**Setting share of Co replaced by Ir to reach a given net spin moment per atom in MnCoSi (Pnma)**

MnCoSi (Pnma): vary share of Co replaced by Ir until the net spin moment per atom is 0.740 μB (tolerance 0.010 μB). Calculated with LDA using VASP. Runs are available only at 0, 25, 50, 75 and 100 %.

The first calculation, at 25 %, gives 0.829 μB. Value too high. Probe at 75 % to find the direction: 0.964 μB.

Wrong way. Try 0 %: 0.734 μB. This is within the tolerance around the target of 0.740 μB, so the search ends here after three runs. Interpolation between the bracketing runs gives about 1.6 % for 0.740 μB.